A search over the strain along [0001] under uniaxial stress for the volume per atom of W3MoS8 (P-6m2)

The volume per atom of W3MoS8 (P-6m2) depends on the strain along [0001] under uniaxial stress, and the task is to find the setting at which it equals 16.97 Å³ within 0.03 Å³. All calculations use GFN1-xTB in tblite 0.8.0. It should be kept in mind that the runs are restricted to the settings -1.2, 0, +1.2 and +2.4 %.

Starting at 0 %, the calculation returns 17.14 Å³.
Stretching a crystal usually gives it more volume, as is known from physics. With the current value too high, this fixes the side on which the next setting lies, and -1.2 % was therefore run. Its result was 16.96 Å³.
The value now agrees with the target of 16.97 Å³ within the tolerance, and the search is complete after two runs.
An interpolation between the calculated points suggests that the value of 16.97 Å³ itself corresponds to about -1.13 %.